## Finding the pressure that gives CaCN2 (R-3m) the wanted minimum direct gap

Using VASP with PBE, I searched for the pressure at which the minimum direct gap of CaCN2 (R-3m) comes to 4.36 eV, within 0.01 eV. Calculations were possible at 0, 2, 4, 6 and 8 GPa, and at no other settings.

The first calculation, at 6 GPa, gives 4.25 eV. That's too low, and one run doesn't show which way to go, so the next is at 8 GPa. It gives 4.20 eV.

A linear estimate gives about 1.6 GPa. The closest available setting is 2 GPa, with 4.33 eV. A straight line through the last two runs reaches the target at about 0.6 GPa. The nearest available setting is 0 GPa, which gives 4.36 eV. Done. At 0 GPa the result is 4.36 eV, within range of 4.36 eV, after four runs.

All runs described above are collected in the table below, in run order.

```json
[
  {"pressure (GPa)": 6, "minimum direct gap (eV)": 4.25},
  {"pressure (GPa)": 8, "minimum direct gap (eV)": 4.20},
  {"pressure (GPa)": 2, "minimum direct gap (eV)": 4.33},
  {"pressure (GPa)": 0, "minimum direct gap (eV)": 4.36}
]
```